Search among films with (110) faces for a target electron affinity

Which of 10 films with (110) faces has an electron affinity of 4.378 eV, within 0.090 eV? The electron affinity is calculated with PBEsol+D3(BJ) in GPAW, one candidate at a time. The crystal structures had been relaxed with PBE before these calculations. Each candidate's band gap, known from earlier calculations, is given in the following table.

```
candidate      crystal structure                     film  band gap (eV)
BaPbCl4(110)                   –  10 Å, Pb at the surface           3.49
InCuSe2(110)               I-42d                    4.2 Å           1.16
MgO(110)               rock salt                    9.0 Å           2.05
SiS2(110)                  I-42d                   14.0 Å           2.44
Hg3TeSe2(110)                  –   7 Å, Se at the surface           0.51
ZnSe(110)            zinc blende                   14.2 Å           1.53
GaN(110)             zinc blende                    9.6 Å           1.49
GaP(110)             zinc blende                    7.8 Å           1.28
ZnO(110)             zinc blende                    9.8 Å           1.09
BaSrCl4(110)                   –  10 Å, Sr at the surface           4.53
```

Among films with (110) faces, a larger band gap has mostly gone with a smaller electron affinity in earlier results. The search uses this as a guide. Starting with BaPbCl4(110), the electron affinity comes out as 3.356 eV. MgO(110) follows, as its band gap of 2.05 eV is smaller and the last result was too low. The result is 2.681 eV. Against the rule of thumb, MgO(110) lies further from the target, which shows that band gap alone does not decide. The search continues. Since the result is too low, Hg3TeSe2(110) is chosen for its smaller band gap (0.51 eV). It gives 4.911 eV. From a linear estimate through the last two results, the target lies near a band gap of 0.88 eV. The closest remaining candidate is ZnO(110), at 1.09 eV, giving 4.965 eV. With ZnO(110), the result moved away from the target, against expectation from band gap. Other factors play a part, and the search goes on. Since the result is too high, GaN(110) is chosen for its larger band gap (1.49 eV). It gives 4.385 eV. This matches the target of 4.378 eV within the tolerance, and after five runs the crystal sought has been found.